Which of 10 crystals that contain sulfur has a minimum direct gap of 1.0 eV, within 0.1 eV? We calculate the minimum direct gap with PBEsol in VASP 6.6.1, one candidate at a time. The geometry of each crystal comes from an earlier relaxation with r2SCAN, a separate method.

Before starting, it helps to list what we already know: the mean atomic mass of every candidate.

\begin{tabular}{lrr}
\hline
candidate & structure & mean atomic mass (u) \\
\hline
Hf2Si2SO7 & Cm & 46.43 \\
HfTiS4 & Pc & 59.10 \\
BiS2 & C2/m & 91.03 \\
Mg3Pb3Se4S2 & P4mm & 89.54 \\
Cd3Se2S & I-4m2 & 87.87 \\
Mg2Cd2Te2SeS & Pmm2 & 79.96 \\
SrLuCuS3 & Cmcm & 70.39 \\
NaAgGeS3 & P2\_1 & 49.95 \\
Rb2TaAgS4 & Fddd & 73.50 \\
LiAgGeS3 & P2\_1 & 47.27 \\
\hline
\end{tabular}

Earlier results for crystals that contain sulfur show that those with a higher mean atomic mass mostly have a smaller minimum direct gap. We can use this to guide our choice.

We start with SrLuCuS3. The calculation gives 1.4 eV. Too high. The next candidate should have a higher mean atomic mass, so we take Mg2Cd2Te2SeS, at 79.96 u, and get 1.0 eV. We are now close enough to the target of 1.0 eV, and this crystal is the one we wanted.